Finding the pressure that sets the density of GePb3C2 (P3m1)

This search finds the pressure for which the density of GePb3C2 (P3m1) equals 9.463 g/cm³ within 0.020 g/cm³. Calculations: PBEsol, the unnamed code. The available settings are 0, 1, 2 and 3 GPa. No other settings can be run.

At 0 GPa, the first run gives 9.050 g/cm³. So far the result is too low. We know that pressure raises the density. This points to 2 GPa, which gives 9.332 g/cm³. The linear estimate is about 2.9 GPa. We use 3 GPa, the nearest setting, and obtain 9.458 g/cm³. This is within the tolerance, so the search ends.